# Screening crystals that contain phosphorus for a chosen formation energy

Which of 13 crystals that contain phosphorus has a formation energy of -0.575 eV/atom, within 0.020 eV/atom? To answer this, we calculate the formation energy of one candidate after another with SevenNet-l3i5 in SevenNet.

The volume per atom of each candidate is known from earlier calculations and is listed in the following table.

```
candidate     structure  volume per atom (Å³)
K4BeP2             R-3m                  32.2
Al2GaInP4           R3m                  22.1
Au2P3              C2/m                  19.6
MoP2               C2/m                  14.9
YAg2P2           I4/mmm                  19.0
In2SbP             R-3m                  25.0
AlGa5PN5             Cm                  12.7
Al4SbAsP2          Pmm2                  23.6
AlP         zinc blende                  20.8
In3SbAsP           P3m1                  30.9
AlGa6As5P2           Cm                  22.8
AlGaIn2P4         P-4m2                  23.5
Li3Bi2PS6         P-3m1                  19.9
```

For crystals that contain phosphorus, earlier results indicate that the formation energy is mostly higher where the volume per atom is larger. The choice of candidate is guided accordingly.

Starting with Al2GaInP4, we obtain -0.468 eV/atom. As the result is too high, we proceed to YAg2P2, whose volume per atom of 19.0 Å³ is smaller. The calculation gives -0.452 eV/atom. The result for YAg2P2 does not follow the expected tendency, moving away from the target. We conclude that the volume per atom is not all that counts and carry on. Since the value is too high, the next candidate should have a smaller volume per atom. We choose MoP2 (14.9 Å³), which gives -0.588 eV/atom. The value is within the tolerance of the target, and this crystal is the one sought.